We ask at which biaxial strain in the (0001) plane the refractive index at 193 nm of Al3B3SbP2N3 (P31m) reaches 2.50, within 0.01, and answer this with r2SCAN calculations in VASP. Calculations are available only at the following settings: -0.75, 0, +0.75 and +1.5 %.

At 0 %, the initial run returns 2.54.

Being above the target, this result calls for a second run to fix the direction. At -0.75 %, the value is 2.50.

This meets the target of 2.50 within the tolerance, which concludes the search after two runs.